At which pressure does the minimum direct gap of NaZnCO3F (P-6m2) come to 2.25 eV, within 0.02 eV? This is answered with calculations in VASP, using vdW-DF-cx. The only settings that can be computed are 0, 2, 4 and 6 GPa.

At 6 GPa, the first run gives 2.34 eV. With the starting setting at the edge of what is available and its result above the target, the search can only proceed in one direction. It moves to 2 GPa, where the calculation returns 2.13 eV. By a linear estimate, the target lies at about 4.3 GPa. We take the nearest available setting, 4 GPa. The result is 2.24 eV. The result falls inside the tolerance. The search is complete.